This brief searches 9 films that contain arsenic for one whose ionisation energy is 5.362 eV, to within 0.100 eV. Each candidate is calculated in turn with HSE03, using VASP. The crystal structures had been relaxed with PBE before these calculations. Below, the band gap of each candidate is given as found in earlier calculations.

| candidate | crystal structure | film | band gap (eV) |
|---|---|---|---|
| Al5As2P3(11-20) | R3m | 5.9 Å | 0.805 |
| AlAs(10-10) | wurtzite | 7.0 Å | 2.128 |
| In2AsP(11-20) | P3m1 | 4.3 Å | 2.395 |
| RbAsF6(11-20) | R-3 | 7.8 Å | 7.249 |
| AlInSbAs(11-20) | R3m | 8.8 Å | 1.399 |
| GaInAs2(11-20) | P3m1 | 8.4 Å | 1.591 |
| Li3As(110) | Fm-3m | 6.5 Å | 1.154 |
| AlIn2Sb2As(11-20) | P3m1 | 9.0 Å | 1.285 |
| Mg2As2O7(110) | C2/m | 15.5 Å | 4.816 |

For films that contain arsenic, earlier results suggest that the band gap and the ionisation energy tend to rise together. Candidates with a larger band gap are therefore expected to have a higher ionisation energy.

For AlInSbAs(11-20), the first candidate, the calculated ionisation energy is 5.226 eV.

This is too low, so a crystal with a larger band gap is tried next: AlAs(10-10), whose band gap is 2.128 eV. It gives 5.727 eV.

A linear estimate from the last two results places the target near a band gap of 1.597 eV. The closest remaining candidate is GaInAs2(11-20) (1.591 eV), which yields 5.403 eV.

This is the crystal that was sought, and no further candidates need to be checked.